A target minimum direct gap among crystals that contain magnesium

The task is to identify which of 11 crystals that contain magnesium reaches a minimum direct gap of 2.247 eV within 0.200 eV. Calculations with PBE+D3 in CP2K treat one candidate at a time. Before these calculations, all structures were relaxed with PBE.

For all candidates, the mean atomic mass is already available, as listed below.

\begin{tabular}{lr}
\hline
candidate & mean atomic mass (u) \\
\hline
MgSnO2 (P4/nmm) & 44 \\
MgSnO3 (R32) & 38 \\
MgAl4SnO8 (F-43m) & 27 \\
MgZnO2 (R-3m) & 30 \\
Mg2Zn5Te6S (R3m) & 84 \\
BaNa2MgP2O8 (P-3) & 28 \\
Mg3PbF8 (Cmmm) & 36 \\
MgZnHgTe3 (P3m1) & 112 \\
Mg3Cd2O5 (Immm) & 38 \\
MgS (P6\_3mc) & 28 \\
MgZnF4 (P-42\_1m) & 28 \\
\hline
\end{tabular}

Within crystals that contain magnesium, earlier results link a higher mean atomic mass to a smaller value of minimum direct gap in most cases. The candidates are chosen accordingly.

First, MgS is calculated, giving a minimum direct gap of 3.234 eV.

Because the result is too high, MgSnO2 is calculated next. Its mean atomic mass of 44 u is higher, and it yields 2.129 eV.

This crystal fulfils the condition, which concludes the search.